**Search over strain along [001] under uniaxial stress for a target volume per atom of NbVWSi6 (P2)**

For NbVWSi6 (P2), the question is which strain along [001] under uniaxial stress gives a volume per atom of 13.64 Å³ within 0.01 Å³. Each run is a PBE calculation in GPAW. The entries for this crystal cover -2.4, -1.6, -0.8 and 0 % and no other settings.

At 0 %, the starting point, the result is 13.78 Å³. The value so far is too high. Since stretching a crystal usually gives it more volume, the next run uses -0.8 %, which gives 13.71 Å³. Drawing a straight line through the last two runs puts the target near -1.60 %. The closest available setting is -1.6 %, which gives 13.64 Å³. This satisfies the tolerance. No more settings are tried.